This section searches 16 crystals that contain niobium for a formation energy of -2.2446 eV/atom, with a tolerance of 0.1000 eV/atom. The formation energy of each candidate is computed in turn with SIESTA at the PBEsol level. Earlier calculations provide the volume per atom for all candidates, as listed below.

| candidate | structure | volume per atom (Å³) |
|---|---|---|
| Hf3Nb2Mo3N8 | Pm | 10.730 |
| Nb4VSi | P4/mcc | 16.533 |
| TaNbS2F4 | P4/mmm | 19.179 |
| TaNbSb2 | Imm2 | 20.924 |
| YNb6Sn6 | P6/mmm | 21.006 |
| TiNbAl4CuRu | Pmm2 | 14.846 |
| HfNb3N4 | Pm-3m | 10.819 |
| TaNbW2 | Pmmm | 16.506 |
| Ta4Nb2CN5 | Pm | 11.363 |
| Li6NbAsO8 | P2 | 9.028 |
| NbFeSn2O6 | P4/mmm | 12.287 |
| KLiNb2O6 | R3 | 12.350 |
| Nb4WC5 | R-3m | 10.896 |
| RbCaHfNbO6 | F-43m | 13.268 |
| NbRuGe | P-6m2 | 15.244 |
| Nb2Ru | I4/mmm | 16.266 |

The choice was guided by earlier results for crystals that contain niobium, in which a larger volume per atom mostly comes with a higher formation energy.

1. The first candidate is Nb4VSi, with a formation energy of -0.1405 eV/atom.
2. The value is above the target, and Li6NbAsO8, with a smaller volume per atom of 9.028 Å³, is tried next. It gives -2.2051 eV/atom.

The result matches the target of -2.2446 eV/atom, so this is the crystal sought. The search took two runs.